Among 12 crystals that contain indium, I wanted one with a band gap of 0.30 eV, to within 0.06 eV. The band gap was calculated with PBE in Quantum ESPRESSO for one candidate at a time. For each candidate, the volume per atom from earlier calculations is as follows.

```
candidate	volume per atom (Å³)
K2InAuI6 (P4/mmm)	42.114
In3As2P (I-4m2)	28.514
In6SbAs4P (P3m1)	30.136
AlIn3N4 (Pm-3m)	12.028
GaIn3S6 (R3)	21.784
GaInSb2 (F-43m)	33.315
Y3Sc3InN7 (R3m)	13.076
GaInAsP (Pmm2)	24.968
AlInTe2 (R-3m)	29.086
YAl2InO6 (Imm2)	10.375
AlInS3 (R3c)	19.933
InBAsP (P3m1)	18.580
```

Among crystals that contain indium, a larger volume per atom has mostly gone with a smaller band gap in earlier results, so I let that guide which candidate to try.

First candidate: K2InAuI6, with 0.00 eV. That is too low, so next is a crystal with a smaller volume per atom: GaInSb2, with 33.315 Å³. It gives 0.00 eV. Below the target, so I went to a smaller volume per atom. AlInTe2 (29.086 Å³) gives 0.00 eV. Too low. I moved to GaInAsP, whose volume per atom is smaller at 24.968 Å³, and got 0.15 eV. From a linear estimate over the last two runs, the volume per atom should be about 20.850 Å³. The closest remaining candidate is AlInS3 at 19.933 Å³, which gives 1.38 eV. The linear estimate from the last two points gives a volume per atom of about 24.354 Å³. Of the remaining crystals, GaIn3S6 comes closest at 21.784 Å³, with 0.19 eV. After six runs, the search ends without a match. Going by the results so far and the rule I used to pick candidates, the crystal I am after should have a volume per atom between 19.933 Å³ and 21.784 Å³, but none of the untried candidates falls in that range. The closest I got was GaIn3S6, at 0.19 eV.